# Which of the crystals of space group Fm-3m reaches the wanted density of states near the Fermi level

Among 10 crystals of space group Fm-3m, the one with a density of states near the Fermi level of 0.877 states/eV per atom, within 0.030 states/eV per atom, was sought by calculating one candidate after another with TPSS in VASP.

Each candidate's mean atomic mass, available before the search, appears in the table below.

```
candidate,mean atomic mass (u)
Au3Si,154.75
InAu3,176.43
Fe3Si,48.91
CdAu3,175.83
AlFe3,48.63
Au3Sn,177.41
Ba2AlOsS6,68.42
Au3Pb,199.53
Ba2AlOsSe6,96.57
GaFe3,59.31
```

Earlier results for crystals of space group Fm-3m show that those with a higher mean atomic mass mostly have a lower density of states near the Fermi level, and this guided the choice of candidates. The search begins with Fe3Si, which gives a density of states near the Fermi level of 0.742 states/eV per atom. As the result falls short of the target, AlFe3, with a lower mean atomic mass of 48.63 u, is calculated next and gives 0.858 states/eV per atom. This crystal meets the target within the tolerance and ends the search.